The question considered here is which of 14 crystals of space group P3m1 has a maximum atomic spin moment of 2.944 μB, within 0.100 μB. The maximum atomic spin moment is calculated for one candidate at a time with PBEsol in VASP.

The density of states near the Fermi level of each candidate, known from earlier calculations, is listed in the table below.

| candidate | DOS within 0.2 eV of the Fermi level (states/eV per atom) |
|---|---|
| Fe2Co5Cu3 | 0.933 |
| MnCuPt | 0.828 |
| FePd | 1.037 |
| Fe3Ni2Pt | 0.831 |
| VMnCS | 0.679 |
| AlCoAu | 0.720 |
| CoCuPt | 0.927 |
| TaCo3Ru2 | 1.121 |
| MnFe2PtGe2 | 0.787 |
| NiCuIr | 1.179 |
| ZnCrSe2 | 0.391 |
| Co3NiSiPb | 1.231 |
| Co3Ru2Mo | 1.160 |
| MnCrTeS | 0.546 |

The choice follows a trend seen in earlier results for crystals of space group P3m1, in which a higher density of states near the Fermi level mostly goes with a smaller maximum atomic spin moment.

Starting with Fe2Co5Cu3, one obtains a maximum atomic spin moment of 2.198 μB.

The value lies below the target. The search therefore turns to MnFe2PtGe2, whose density of states near the Fermi level of 0.787 states/eV per atom is lower, and obtains 3.003 μB.

This crystal therefore meets the requirement, and the search ends.